At which strain along [010] under uniaxial stress does the uniaxial stress of FeCuPt2 (Pmmm) reach 2.1 GPa, within 0.2 GPa? We answer this with EAM calculations in LAMMPS 22 Jul 2025. Only the settings -2, -1, +1 and +2 % are available, so the search is limited to these values.

First setting: -1 %. Result: -0.9 GPa.

So far the result is too low. We know that more stretching needs more tensile stress, so the next run uses +2 %. It gives 2.1 GPa. This is within the tolerance, so the search ends here.